## Selecting from films that contain cadmium by surface energy

Which of the 11 films that contain cadmium reaches a surface energy of 0.69 J/m², within 0.04 J/m², follows from calculations with MACE-MPA-0 in MACE, run for one candidate at a time. For each candidate, the mean nearest-neighbour distance is already known from earlier calculations:

| candidate | crystal structure | film | mean nearest-neighbour distance (Å) |
|---|---|---|---|
| Cs4CdAsP(11-20) | R3m | 6.2 Å | 3.09 |
| MgZnCd2S4(11-20) | P3m1 | 10.0 Å | 2.43 |
| ScInCdO4(11-20) | R3m | 5.2 Å | 2.07 |
| HgCdTe2(11-20) | P3m1 | 9.4 Å | 2.82 |
| CdO(110) | zinc blende | 7.2 Å | 2.17 |
| BaCdPF(100) | P4/nmm | 10.9 Å | 2.62 |
| Cd2AgAuSb2(11-20) | R3m | 9.4 Å | 2.84 |
| Zn3Cd2S5(11-20) | R3m | 7.8 Å | 2.36 |
| Mg5CdO6(100) | C2/m | 4.6 Å | 2.05 |
| K2CdSiSe4(100) | I-4 | 3.8 Å | 2.59 |
| Cd5TeSe4(100) | I-4m2 | 6.7 Å | 2.66 |

The search relies on a trend from earlier results for films that contain cadmium: where the mean nearest-neighbour distance is larger, the surface energy is mostly lower. Cs4CdAsP(11-20) comes first and gives 0.10 J/m². The result falls short of the target. The search moves to a smaller mean nearest-neighbour distance and takes HgCdTe2(11-20) (2.82 Å), which gives 0.10 J/m². That is too low, so the next candidate has a smaller mean nearest-neighbour distance: MgZnCd2S4(11-20), with a mean nearest-neighbour distance of 2.43 Å. It gives 0.33 J/m². Too low. A candidate with a smaller mean nearest-neighbour distance follows, namely CdO(110) at 2.17 Å, and yields 0.71 J/m². This crystal is the one the search looks for, so the search stops here.